The task is to find which of 11 crystals that contain bromine has a maximum zone-centre phonon frequency without LO shift of 118.46 cm⁻¹, within 10.00 cm⁻¹. The maximum zone-centre phonon frequency without LO shift is calculated for one candidate at a time, with PET-OMat-S in UPET 0.3.1. The mean atomic mass of every candidate is already known. It is listed below.

```
candidate                   mean atomic mass (u)
RbHgBr3 (cubic perovskite)                 105.2
AgAuBr2 (R-3m)                             116.2
Cs4NbBiBr12 (R-3m)                          99.6
In2Ni3PBr (R3m)                             73.8
MgCuSbBr (P4/mmm)                           72.4
Cs2Au2Br5Cl (Fmm2)                         109.5
CuAg2Br2Cl (P3m1)                           79.1
Li4BrCl3 (C2/m)                             26.8
In3BrCl2 (P-6m2)                            82.5
Cs2YInBrCl5 (I4mm)                          72.7
MgCuPBr (P4/mmm)                            49.7
```

Among crystals that contain bromine, a higher mean atomic mass mostly goes with a lower maximum zone-centre phonon frequency without LO shift. Earlier results show this. The choice of candidate follows from it. A first calculation for Cs4NbBiBr12 gives 246.23 cm⁻¹. This lies above the target. The search moves to a higher mean atomic mass. The candidate is AgAuBr2 (116.2 u), and it gives 122.14 cm⁻¹. That is the crystal looked for. No further candidates are needed.